Calculations with PBEsol in VASP are used to answer one question: at which share of W replaced by Ta does W (bcc) reach a Debye temperature of 377.68 K, within 6.00 K? The choice is restricted. Runs are possible at 0, 25, 75 and 100 %, and not at values in between.

Our first run is at 25 %. It yields 348.33 K. The result is too low, but one point alone does not show the direction. A second run at 75 % gives 270.46 K. From the last two points, a straight line predicts the target at roughly 6 %. At 0 %, the nearest available setting, we get 377.33 K. That value is near enough to the target, so we stop after three runs.

The table below lists every run described above, in the order in which it was made.

\begin{tabular}{lr}
\hline
share replaced (\%) & elastic Debye temperature (K) \\
\hline
25 & 348.33 \\
75 & 270.46 \\
0 & 377.33 \\
\hline
\end{tabular}